Searching crystals of space group I-4 for a target band gap

This search looks among 9 crystals of space group I-4 for one whose band gap equals 4.29 eV, within 0.09 eV. Candidates are calculated one after the other with HSEsol in VASP 6.6.1. The crystal structures used here were relaxed beforehand with PBEsol. The search is guided by the mean atomic mass, which is known for each candidate and listed here.

| candidate | mean atomic mass (u) |
|---|---|
| GeSnS4 | 53.26 |
| In2CdTe4 | 121.78 |
| LuV2BiO8 | 51.15 |
| RbKTc2O8 | 37.21 |
| LiSiBO4 | 15.69 |
| LiZnPSe4 | 59.88 |
| ZrHfTiGeO8 | 43.18 |
| GaCuI4 | 106.81 |
| ZrTiGe2O8 | 34.36 |

The choice of candidates is guided by earlier results for crystals of space group I-4: there, a higher mean atomic mass mostly comes with a smaller band gap.

For the first candidate, GeSnS4, the calculation gives 3.03 eV. Because the value is too low, the search turns to ZrTiGe2O8, which has a lower mean atomic mass (34.36 u). The calculation gives 4.26 eV. This crystal is the one that was looked for, so the search ends here.